### Finding the biaxial strain in the (001) plane that gives MgZnO2 (Pmn2_1) the right strain normal to the plane

To settle which biaxial strain in the (001) plane yields a strain normal to the plane of 2.6 % for MgZnO2 (Pmn2_1), within 0.3 %, a series of rigid-ion Morse calculations was run in LAMMPS. Runs are available at -2, -1, +1 and +2 % and at no other settings.

A first calculation at +1 % yields -1.7 %. So far the result is too low. Physics offers a guide here: a crystal that is stretched in a plane usually gets thinner across it. Following that hint, the next run uses -2 % and yields 2.7 %. The result sits close enough to the target to count as a hit, and the search finishes after two runs. Judging by interpolation between the runs, exactly 2.6 % lies at around -1.93 %.